The question was what biaxial strain in the (001) plane brings the maximum atomic spin moment of MnAl2FeSn2 (P-4m2) to 1.88 μB, give or take 0.01 μB. I searched for the answer with AM05 in VASP 6.6.1. Of all the settings, only -3.6, -2.4, -1.2 and 0 % are open to me for runs.

I began with 0 %, which gave 1.75 μB. The value from my first run was too low, and that run had used the last setting available in that direction. That left one side only, so I tried -2.4 % and got 1.96 μB. From a linear estimate based on the last two results, the target should lie near -1.5 %. I ran the closest available setting, -1.2 %, and got 1.88 μB. This meets the target of 1.88 μB within the tolerance, and I ended the search after three runs.